This section identifies which of 15 crystals that contain gallium has a minimum direct gap of 3.19 eV, within 0.10 eV. The minimum direct gap is calculated for one candidate at a time with PBE in CP2K 2026.2. Earlier calculations give the formation energy of each candidate, as listed in the following table.

| candidate | formation energy (eV/atom) |
|---|---|
| AlGa4N5 (I-4m2) | -0.67 |
| ScGaAsN (P3m1) | -0.89 |
| Ga6As5P (P3m1) | -0.34 |
| Ga2S3 (Cc) | -0.70 |
| ScGaN2 (Cm) | -1.04 |
| Sc2GaN3 (Cm) | -1.30 |
| Al2Ga2InAs5 (R3m) | -0.38 |
| La2ScGaO6 (P4/mmm) | -2.93 |
| AlGaO3 (R32) | -2.38 |
| AlGa3O6 (R3) | -2.06 |
| ScAlGaInS6 (Cm) | -0.93 |
| GaAuAsCl (I2_12_12_1) | -0.31 |
| Ga4GeO8 (C2/m) | -1.73 |
| ScGa2InN4 (R3m) | -0.33 |
| La3Al2GaO9 (P-3m1) | -3.01 |

The choice of candidates rests on a trend seen in earlier results for crystals that contain gallium, where a higher formation energy mostly comes with a smaller minimum direct gap.

La3Al2GaO9 is taken first and gives 3.46 eV. This is too high, so a crystal with a higher formation energy is taken next: AlGaO3, whose formation energy is -2.38 eV/atom. It gives 3.75 eV. For AlGaO3, the value departs from the target rather than approaching it. The formation energy thus accounts for only part of the variation, and further candidates are needed. As the result exceeds the target, the next candidate has a higher formation energy. This is AlGa3O6, at -2.06 eV/atom, which gives 3.16 eV. The result matches the target of 3.19 eV within the tolerance, so this is the crystal that was looked for.